Our question is this: which strain along [010] under uniaxial stress brings the density of AlGa3In2P6 (Cm) to 4.125 g/cm³, to within 0.006 g/cm³? To find out, we run calculations with PET-OMAD-S in UPET. Only the settings -3, -1.5, 0, +1.5 and +3 % can be used for the runs, so we have to pick from this list.

For a start, we try +3 %, which gives 4.074 g/cm³. So far the value is too low. Here some physics helps: stretching a crystal usually lowers its density. Following that, we try 0 % and get 4.128 g/cm³. Good, that lies within the tolerance of the target value. The search ends here.